### Finding the biaxial strain in the (001) plane that gives Zr2CrMo5N8 (P2/m) a desired volume per atom

For Zr2CrMo5N8 (P2/m), we searched for the biaxial strain in the (001) plane that brings the volume per atom to 10.742 Å³, allowing a deviation of 0.020 Å³, using PET-OMat-S as implemented in UPET. Runs are available at 0, +1.2, +2.4 and +3.6 % and at no other settings.

The first run, at 0 %, gives 10.415 Å³. The value so far is too low. Since stretching a crystal usually gives it more volume, the next run moved to +2.4 %, which gave 10.746 Å³. At +2.4 % we obtain 10.746 Å³, close enough to 10.742 Å³, and the search ends after two runs.